**Tuning the volume per atom of CdO (rock salt) through the share of Cd replaced by Mg**

For CdO (rock salt), the share of Cd replaced by Mg is to be found at which the volume per atom comes to 11.18 Å³, with a tolerance of 0.20 Å³. The runs are done with PBEsol in VASP. No settings other than 0, 25, 50, 75 and 100 % are accessible for the runs.

First, 0 % is tried. This gives 13.04 Å³. Too high a value was returned by the first run, made at an extreme setting. This left settings on a single side, of which 50 % was taken next. It gave 11.59 Å³. The last two runs are joined by a straight line, which meets the target at about 64 %. The nearest setting, 75 %, gives 10.62 Å³. Since no setting lies between 50 % and 75 %, and neither of their results is within the tolerance of the target, the search stops here. The target of 11.18 Å³ is bracketed by the two results. The closest result is 11.59 Å³, at 50 %, and a straight-line estimate gives about 61 % for 11.18 Å³.

For reference, all runs are collected below in the order in which they were made.

```
share replaced (%),volume per atom (Å³)
0,13.04
50,11.59
75,10.62
```